We search 11 crystals of space group R3m for a minimum optical phonon frequency of 79.90 cm⁻¹, within 3.00 cm⁻¹, and calculate the minimum optical phonon frequency for one candidate at a time with PET-OMAD-S in UPET. Earlier calculations give the mean nearest-neighbour distance of each candidate, as listed below.

| candidate | mean nearest-neighbour distance (Å) |
|---|---|
| AlGa4P5 | 2.356 |
| Ga5Sb2As2P | 2.461 |
| Y2ScGaN4 | 2.286 |
| YSc2AlN4 | 2.213 |
| Ti2Mo2CN3 | 2.098 |
| MgCdSe2 | 2.593 |
| Zr2Ti2CN3 | 2.178 |
| AlInB2N4 | 1.682 |
| BiSb | 3.003 |
| GeSnPb3C3 | 2.313 |
| K4ZnAsP | 2.843 |

For crystals of space group R3m, earlier results link a larger mean nearest-neighbour distance to a lower minimum optical phonon frequency in most cases, and this guides the choice.

The search opens with Ti2Mo2CN3, which gives 115.83 cm⁻¹. Since the last value is too high, the next candidate is Ga5Sb2As2P, with a larger mean nearest-neighbour distance of 2.461 Å. We obtain 35.68 cm⁻¹. We fit a straight line to the last two results and obtain a mean nearest-neighbour distance of about 2.261 Å for the target. The closest remaining candidate, Y2ScGaN4 with 2.286 Å, gives 78.81 cm⁻¹. This matches 79.90 cm⁻¹ within the tolerance, so the search ends here after three runs.